Finding the thickness of a film with (11-20) faces that gives Cs2O (R-3m) a chosen minimum direct gap

The aim is to find the thickness of a film with (11-20) faces giving Cs2O (R-3m) a minimum direct gap of 2.07 eV, accurate to 0.01 eV. Each run is an HSE06@PBE calculation in GPAW. For the structures, we used geometries relaxed with r2SCAN. The set of possible runs is fixed: 6.2, 10.3, 14.4 and 18.6 Å.

The first run, at 10.3 Å, gives 2.13 eV. That is too high, and a single run does not show which way to go, so a second run is made at 18.6 Å. It gives 2.18 eV. That moved away from the target, so we turn round and try 6.2 Å, on the other side, which gives 2.07 eV. That is close enough to the target of 2.07 eV, and the search stops after three runs.